## Matching a target mean nearest-neighbour distance within a set of crystals that contain sulfur

Which of 14 crystals that contain sulfur has a mean nearest-neighbour distance of 2.61 Å, within 0.03 Å? The mean nearest-neighbour distance is calculated with PBEsol in the unnamed code for one candidate at a time. Known mean atomic mass for all candidates:

```
candidate    structure  mean atomic mass (u)
Al3InS6             R3                 38.81
BaNa2SiS4        I-42m                 42.45
Zn10Te3SeS6         P1                 65.40
Sr3SiS            P3m1                 64.60
YbTlSeS            R3m                122.12
LaCS              C2/m                 60.99
SnSF2           P4/mmm                 47.19
BaTiS4            C2/c                 52.24
Ge4TeSe2S5          Cm                 61.36
W2MoS9            Cmmm                 62.68
La2SeS          P4/mmm                 97.21
Zn2Cd2HgS5         R3m                 71.65
FeCoS2            Imm2                 44.72
KAuS              Cmcm                 89.38
```

Guide for the choice: in earlier results on crystals that contain sulfur, those with a higher mean atomic mass mostly had a larger mean nearest-neighbour distance.

Starting with FeCoS2, the calculation gives 2.26 Å. Below target. Zn10Te3SeS6, whose mean atomic mass is higher at 65.40 u, gives 2.38 Å. Linear estimate: target at mean atomic mass ≈ 105.04 u. The closest remaining candidate, La2SeS at 97.21 u, gives 2.96 Å. A straight line through the last two results puts the target at a mean atomic mass of about 78.01 u. Nearest among those left: Zn2Cd2HgS5 (71.65 u), giving 2.41 Å. From a straight line through the last two points, the target corresponds to a mean atomic mass of about 80.94 u. KAuS, at 89.38 u, comes nearest among those left and yields 2.60 Å. This crystal matches the target of 2.61 Å. The search ends after five runs.